Finding a crystal with a given net spin moment per atom among crystals that contain iron

Among 10 crystals that contain iron, which one has a net spin moment per atom of 0.274 μB, within 0.050 μB? To answer this, we calculate the net spin moment per atom with r2SCAN in GPAW, one candidate after another. The crystal structures had been relaxed beforehand with PBE.

For each candidate, the density of states near the Fermi level has already been calculated. We collect these values here.

```
candidate  structure  DOS within 0.2 eV of the Fermi level (states/eV per atom)
FeSe        wurtzite                                                      0.897
Fe3RhN         Pm-3m                                                      0.649
FeGe           P2_13                                                      0.763
Fe2PdPt       P4/mmm                                                      0.607
FeCoB2          Amm2                                                      0.547
CrFe2Ni         P4mm                                                      0.687
LiFeAs        P4/nmm                                                      0.491
LiScFe2O4     P4/mmm                                                      0.266
FePd       NiAs type                                                      0.866
FePt       CsCl type                                                      1.122
```

Among crystals that contain iron, a higher density of states near the Fermi level mostly goes with a larger net spin moment per atom. We use this to guide the search.

A first calculation, for FeGe, gives a net spin moment per atom of 0.880 μB. The value is too high. A lower density of states near the Fermi level is called for, so FeCoB2 comes next (0.547 states/eV per atom). The result is 0.277 μB. This crystal meets the requirement, and the search ends.